### Tuning the maximum zone-centre phonon frequency without LO shift of ZrHfO4 (P4/mmm) by pressure

The question was at which pressure the maximum zone-centre phonon frequency without LO shift of ZrHfO4 (P4/mmm) reaches 678.4 cm⁻¹, within 2.0 cm⁻¹. We answered it with MACE-MPA-0 calculations in MACE. The possible settings were 0, 5, 10 and 15 GPa, and runs were restricted to these.

The search began at 0 GPa. The result was 662.4 cm⁻¹. After the first run at the end of the range gave too low a value, the only settings left were on one side of it. We ran 10 GPa next. The result was 693.4 cm⁻¹. The last two runs, joined by a straight line, pointed to about 5.2 GPa. The next run was at 5 GPa, the nearest available setting, and gave 678.4 cm⁻¹. The value was within the tolerance, so we stopped after three runs.